## Finding the biaxial strain in the (001) plane at which Pd8Mo (I4/mmm) reaches a wanted volume per atom

For Pd8Mo (I4/mmm), we ask which biaxial strain in the (001) plane gives a volume per atom of 14.79 Å³, with a tolerance of 0.01 Å³, and answer it with r2SCAN runs in the unnamed plane-wave code. Runs can be performed at -1.5, -0.75, 0, +0.75 and +1.5 %, but not at any intermediate setting.

Starting at 0 %, we obtain 14.86 Å³. Given that stretching a crystal usually gives it more volume, we step from a result that is too high to -0.75 %. There we find 14.79 Å³. This lies within the tolerance, which completes the search.